Finding the pressure at which SiGePbC (R3m) reaches a target lattice parameter a

The aim of this numerical experiment is to find the pressure at which the lattice parameter a of SiGePbC (R3m) reaches 3.06 Å, within 0.01 Å, using SevenNet-l3i5 calculations in SevenNet. Only the settings 0, 4, 8 and 16 GPa are admissible in the runs, which means that the search proceeds over these values alone.

At 0 GPa, the starting point of the search, the result is 3.18 Å. As the current result is too high and pressure usually shortens the lattice parameters, the search continues on the side this indicates, with 8 GPa. That run gives 3.12 Å. Drawing a straight line through the two most recent results, we estimate that the target is reached near 16.0 GPa. We therefore run at 16 GPa, the closest available setting, and obtain 3.06 Å. Since this falls inside the tolerance, the search ends, after three runs in total.